The biaxial strain in the (0001) plane at which B2PN (R3m) reaches a target volume per atom

The task is to set the biaxial strain in the (0001) plane so that the volume per atom of B2PN (R3m) is 9.01 Å³, give or take 0.03 Å³. We use PBE calculations in CP2K 2026.2. The runs are limited to -2, -1, 0, +1 and +2 %.

The first run is at 0 %. It gives 8.87 Å³. The value so far is too low. We know that stretching a crystal usually gives it more volume. So the next run used +1 %. It gave 9.03 Å³. So the target of 9.01 Å³ is met within the tolerance. It took two runs.